Here 9 crystals of space group Cmc2_1 are screened for a minimum direct gap of 0.807 eV, with a tolerance of 0.100 eV, by calculating one candidate after the other with r2SCAN in the unnamed code.

For all candidates the mean atomic mass is known in advance, as shown in the following table.

| candidate | mean atomic mass (u) |
|---|---|
| Cu2GeSe2S | 65.0 |
| Zn2CdSeS2 | 64.4 |
| Ba2MgAs2 | 89.8 |
| Cu2SiS3 | 41.9 |
| Ba2CdAs2 | 107.4 |
| Ga3As2P | 65.0 |
| YTaO4 | 55.6 |
| BaMgF4 | 39.6 |
| LaTaO4 | 64.0 |

Earlier results for crystals of space group Cmc2_1 show that those with a higher mean atomic mass mostly have a smaller minimum direct gap, which helps guide the choice of the next candidate. The search begins with LaTaO4, for which the minimum direct gap is 3.970 eV. That is too high, so the next candidate should have a mean atomic mass that is higher: Ba2CdAs2, with 107.4 u. It gives 0.779 eV. This is the one we were after, which ends the search after two runs.